Calculations with PBE, performed with VASP, are used to establish at which thickness of a film with (11-20) faces the mean nearest-neighbour distance of MgZnO2 (R3m) comes to 1.946 Å within 0.002 Å. The settings open to calculation are restricted to 4.9, 6.5, 8.2 and 9.8 Å.

The starting point is 4.9 Å, for which 1.905 Å is found.

A value that is too low was obtained in the first run, which used the end point of the range of settings. The remaining settings all lie on one side of it, and 8.2 Å is taken next. It gives 1.937 Å.

The direction of the last step was correct, but its size was too small. At 9.8 Å, further along, 1.945 Å is obtained.

This value lies within the tolerance of the target, so the search is concluded after three runs.